Using r2SCAN in VASP 6.6.1, we calculate the change in volume per atom of 10 chlorine-doped crystals one at a time until one comes to 3.7 %, within 0.2 %. For each candidate, the distance to the site's neighbours is available from previous calculations and is listed below.

<table>
<tr><th>candidate</th><th>crystal structure</th><th>defect</th><th>mean distance to neighbours (Å)</th></tr>
<tr><td>Mg3TeSeS</td><td>Imm2</td><td>Cl-doped, cell of 30 atoms</td><td>2.69</td></tr>
<tr><td>ZnCdO2</td><td>R3m</td><td>Cl-doped, cell of 28 atoms</td><td>2.53</td></tr>
<tr><td>CsAg2Br3</td><td>Cmcm</td><td>Cl-doped, cell of 24 atoms</td><td>2.74</td></tr>
<tr><td>GaSb</td><td>zinc blende</td><td>Cl-doped, cell of 32 atoms</td><td>2.73</td></tr>
<tr><td>BeTe</td><td>zinc blende</td><td>Cl-doped, cell of 54 atoms</td><td>2.55</td></tr>
<tr><td>GeSn3O8</td><td>Immm</td><td>Cl-doped, cell of 24 atoms</td><td>2.40</td></tr>
<tr><td>ScAl2InO6</td><td>P-3m1</td><td>Cl-doped, cell of 40 atoms</td><td>2.23</td></tr>
<tr><td>MoP</td><td>WC type</td><td>Cl-doped, cell of 36 atoms</td><td>2.50</td></tr>
<tr><td>Cd3Hg3Te4S2</td><td>Pm</td><td>Cl-doped, cell of 24 atoms</td><td>2.98</td></tr>
<tr><td>Ba3Zr2O7</td><td>I4/mmm</td><td>Cl-doped, cell of 24 atoms</td><td>2.70</td></tr>
</table>

To choose the next candidate, we rely on a trend seen in earlier results for chlorine-doped crystals: a larger distance to the site's neighbours mostly comes with a smaller change in volume per atom. Our first choice is Cl-doped BeTe. Its change in volume per atom is −0.6 %. The result is below the target, so we pick a crystal with a smaller distance to the site's neighbours. Cl-doped ScAl2InO6, at 2.23 Å, gives 4.2 %. Too high, so we move to a larger distance to the site's neighbours and try Cl-doped GeSn3O8 (2.40 Å). Its result is 7.8 %. For Cl-doped GeSn3O8 the result moved the wrong way, against the rule of thumb, which shows that the distance to the site's neighbours does not settle everything. The search continues. To bring the result down, we choose Cl-doped ZnCdO2, whose distance to the site's neighbours is larger at 2.53 Å. The calculation gives 3.7 %. So this is the crystal in question, and no further candidates need to be checked.